For NbCrSe2 (P-6m2), the maximum atomic spin moment depends on biaxial strain in the (10-10) plane. The aim is a value of 4.36 μB, within 0.01 μB. The calculations are done with PBEsol in SIESTA 5.4.2. The settings at which a calculation may be performed are restricted to -2, -1, 0, +1 and +2 %.

The search begins at 0 %. There the value is 4.27 μB.

The value is too low. With one run, the direction is open. A second run at −2 % yields 4.18 μB.

Draw a straight line through the last two results. It meets the target near +2.0 %. The closest setting is +2 %, which gives 4.36 μB.

The value is close enough to the target. No further runs are needed.